The aim is to find the strain along [0001] under uniaxial stress at which the minimum direct gap of Li3N (P6/mmm) reaches 1.48 eV, within 0.01 eV. This is determined from BLYP calculations in Quantum ESPRESSO 7.5. No runs can be made at settings other than -1, -0.5, 0, +0.5 and +1 %.

A first run at 0 % yields 1.55 eV.

The result lies above the target. With only one run the trend is unknown, so -0.5 % is tried next and gives 1.58 eV.

Fitting a straight line to the last two results puts the target near +1.17 %. The run is made at +1 %, the nearest available setting, giving 1.49 eV.

The result lies close enough to the target of 1.48 eV, so no further run is needed.